The question is at which share of Ga replaced by In the lattice parameter c of Ga3AlN4 (Pmc2_1) reaches 5.59 Å, within 0.02 Å. We answer it with PBE calculations in Quantum ESPRESSO. For this question, only the settings 0, 50, 83.3 and 100 % are open to us in the runs.

Run 1 is made at 0 %. Result: 5.20 Å. Because the opening run was made at an extreme setting and already gave a value that is too low, the search can only move in one direction. We continue with 83.3 %, which yields 5.55 Å.

A straight line through the two latest points gives about 93 %. We run the nearest available setting, 100 %, and get 5.60 Å. The result is within the tolerance, which completes the search. In total we made three runs.